Sought is the pressure at which ZrTaSiGe (Pmm2) has a lattice parameter c of 4.692 Å (within 0.020 Å). Calculations with PET-OMAD-S in UPET are used for this. The runs are restricted to 0, 4, 8 and 16 GPa.

A starting run at 4 GPa yields 4.751 Å. It is known that pressure usually shortens the lattice parameters. With the current value too high, the search was therefore moved to 16 GPa, which gave 4.569 Å. From a straight line through the last two results, the target is expected near 7.9 GPa. The run is made at 8 GPa and gives 4.682 Å. With this, the target of 4.692 Å is met within the tolerance, and the search is ended.